For Zr2Al3C4 (P6_3/mmc), we search for the biaxial strain in the (11-20) plane that gives an in-plane stress of 7.6 GPa within 0.8 GPa. The runs use PBE in VASP. Calculations are available only at -2, -1, +1 and +2 %.

A first run at -1 % yields -4.2 GPa. The current result is too low. It is known that more stretching needs more tensile stress. The search therefore moves to +2 %, which gives 7.6 GPa. This value is close enough to 7.6 GPa. The search is complete after two runs.